**Which of the crystals that contain hafnium has the wanted formation energy**

We seek, among 16 crystals that contain hafnium, one with a formation energy of -1.98 eV/atom (tolerance 0.10 eV/atom). Candidates are calculated one by one with SevenNet-l3i5 in SevenNet 0.13.0. Earlier calculations give the mean nearest-neighbour distance of each candidate, listed below.

| candidate | mean nearest-neighbour distance (Å) |
|---|---|
| HfGe2SnO8 (P-1) | 1.942 |
| HfTaNbC3 (I4mm) | 2.245 |
| ZrHfSiN3 (P3m1) | 2.089 |
| ZrHf (WC type) | 3.164 |
| Hf3Nb3Al6C10 (P-3m1) | 2.112 |
| HfTiO4 (P-42_1m) | 1.992 |
| ZrHfN (P-42_1m) | 2.249 |
| HfTaO4 (R-3m) | 2.171 |
| Sr2ZrHfO6 (Fm-3m) | 2.248 |
| Hf3Nb3Al2C4 (P3m1) | 2.342 |
| HfWSiC (R3m) | 2.300 |
| HfTiW2Si4 (Pmm2) | 2.589 |
| Zr2HfNbO8 (Amm2) | 2.073 |
| HfTiV2Si8 (Amm2) | 2.491 |
| Hf2N (rutile) | 2.236 |
| RbLaHf2O6 (P4/mmm) | 2.230 |

In earlier results for crystals that contain hafnium, the mean nearest-neighbour distance and formation energy mostly rise together, a larger mean nearest-neighbour distance going with a higher formation energy. This shapes the choice.

The first candidate is HfTaNbC3. Its formation energy comes out at -0.74 eV/atom.

Too high. We therefore take HfGe2SnO8, whose mean nearest-neighbour distance is smaller (1.942 Å), and obtain -2.05 eV/atom.

This is the crystal we were looking for, so the search ends here.